The pressure required for the lattice parameter b of Ga2In2Te3Se (Pmm2) to reach 6.0624 Å, within a tolerance of 0.0080 Å, is located by a series of MACE-MPA-0 runs in MACE. The search was confined to the discrete settings 0, 1.5, 3 and 4.5 GPa.

An initial run at 3 GPa yields 5.9465 Å. Because pressure usually shortens the lattice parameters and the current value was too low, 0 GPa was chosen for the next run, giving 6.0624 Å. This result is within the tolerance, so the search was concluded.